Which of the crystals of three elements has the wanted density

Here, 9 crystals of three elements are candidates, and the task is to find one whose density is 7.884 g/cm³, within 0.200 g/cm³. Density is calculated for each in turn with PBE in SIESTA.

Below, the known mean atomic mass is given for each candidate.

```
candidate  structure  mean atomic mass (u)
Al3InP4          R3m                  40.0
CdSnN2          P3m1                  64.8
Mg10ZnPb       P-62m                  43.0
AlSbP2           R3m                  52.7
Ti2AuPt       P4/mmm                 121.9
Ta2VSi6         C222                  64.6
HfMoO5          C2/m                  50.6
La2CdPd2      P4/mbm                 120.6
Li3AuF4       I4/mmm                  36.7
```

For crystals of three elements, earlier results indicate that the density is mostly higher where the mean atomic mass is higher, which informs the choice of candidate. Ti2AuPt is the first candidate. Its density is 12.454 g/cm³. CdSnN2 follows, as its mean atomic mass of 64.8 u is lower and the last result was too high. The result is 6.414 g/cm³. Since the result is too low, La2CdPd2 is chosen for its higher mean atomic mass (120.6 u). It gives 7.976 g/cm³. The search is complete, since this crystal's result is within the tolerance.